Looking through crystals that contain sulfur for a crystal with a given maximum zone-centre phonon frequency without LO shift

Among 10 crystals that contain sulfur, we look for a maximum zone-centre phonon frequency without LO shift of 200 cm⁻¹, give or take 8 cm⁻¹. The candidates are calculated one after another using MACE-MPA-0 in MACE. Here is the mean nearest-neighbour distance of each candidate, as found in earlier calculations.

| candidate | mean nearest-neighbour distance (Å) |
|---|---|
| Ge5Te2SeS2 (I4mm) | 2.647 |
| GaAuS2 (R-3m) | 2.363 |
| LuScS3 (R-3c) | 2.479 |
| MgHgS2 (R3m) | 2.502 |
| Pb5Se3S2 (C2/m) | 3.038 |
| SmS (rock salt) | 2.835 |
| MgGeS3 (R-3) | 2.422 |
| Co3PtGeS2 (R-3m) | 2.289 |
| AlGaS3 (R-3c) | 2.274 |
| YTiSO2 (P4/mmm) | 2.199 |

We let earlier results for crystals that contain sulfur guide the choice. In those, the ones with a larger mean nearest-neighbour distance mostly have a lower maximum zone-centre phonon frequency without LO shift. The search begins with AlGaS3, which gives 384 cm⁻¹. That is too high, so the next candidate should have a larger mean nearest-neighbour distance: SmS, with 2.835 Å. It gives 223 cm⁻¹. Too high. We move to Pb5Se3S2, whose mean nearest-neighbour distance is larger at 3.038 Å, and get 190 cm⁻¹. After three runs, the search ends without a match. Judging by the results so far and the rule that guided the search, the crystal we want should have a mean nearest-neighbour distance between 2.835 Å and 3.038 Å, but none of the untried candidates falls in that range. The closest result came from Pb5Se3S2, at 190 cm⁻¹.